The goal is the share of Sc replaced by Al at which Sc3BiO6 (R3) has a mean nearest-neighbour distance of 1.9293 Å, to within 0.0080 Å. Runs use PBEsol in GPAW 26.7.0. The calculations can be run at 0, 33.3, 66.7 and 100 % and at no other settings.

Starting at 0 %, the result is 2.0905 Å.
66.7 % is tried next and gives 1.9593 Å. It was the only direction left, because the first run used an extreme setting and its value was too high.
The change was in the right direction but too small. A run at 100 % yields 1.9312 Å.
This matches the target of 1.9293 Å within tolerance. The search stops after three runs.